Calculations with WC in Elk determine at which pressure the minimum direct gap of Cs2InAgCl6 (Fm-3m) comes to 0.800 eV within 0.005 eV. All calculations use structures that we first relax with PBE. The available settings are limited to 0, 0.5, 1, 1.5 and 2 GPa.

The search begins at 0.5 GPa, which gives 0.846 eV.

The value exceeds the target. To find the direction, we run a second calculation at 1.5 GPa, which gives 0.800 eV. The search therefore ends after two runs, since the result falls within the tolerance.